Reaching a wanted volume per atom in ZnCdW2O8 (P2) by adjusting the pressure

Using PBEsol in SIESTA 5.4.2, we search for the pressure at which the volume per atom of ZnCdW2O8 (P2) equals 11.390 Å³ to within 0.060 Å³. In answering this, we are restricted to the settings at which a run can be made, namely 0, 5, 10 and 20 GPa.

The first run, at 0 GPa, gives 11.783 Å³.

We know that pressure lowers the volume per atom. With the current value too high, this points us toward 5 GPa, and the run there gives 11.402 Å³.

That falls within the tolerance, so no further runs are needed, and the search is complete after two runs.